You wanted to know at which pressure H7C11N (P2_1/c) has a density of 1.534 g/cm³, to within 0.010 g/cm³. I ran HSE06+D3 in VASP 6.6.1 at several settings to find out. The setup allows runs at 0, 1, 2 and 4 GPa, but not at any other setting.

I started at 2 GPa, which gave 1.595 g/cm³. With the current value too high, and given that pressure raises the density, the sensible next step was 0 GPa. It produced 1.441 g/cm³.

A straight line through the last two runs reaches the target at about 1.2 GPa. The nearest setting available is 1 GPa, which gave 1.529 g/cm³. That was close enough, so the search ended after three runs.

I have put every run mentioned above into the table below, listed in the order they were carried out.

| pressure (GPa) | density (g/cm³) |
|---|---|
| 2 | 1.595 |
| 0 | 1.441 |
| 1 | 1.529 |